For ZnSi2GeN4 (I-4), which pressure gives a density of 4.690 g/cm³, within 0.008 g/cm³? Each run is a PBEsol calculation in Quantum ESPRESSO. The calculations can be done at 0, 1.5, 3 and 6 GPa and at no other setting.

A first calculation at 3 GPa yields 4.724 g/cm³. Because pressure raises the density and the current value is too high, the next setting to try is 1.5 GPa. This yields 4.686 g/cm³.

The target was 4.690 g/cm³. This result is within the tolerance, so the search ends. Interpolation between the runs puts exactly 4.690 g/cm³ at about 1.66 GPa.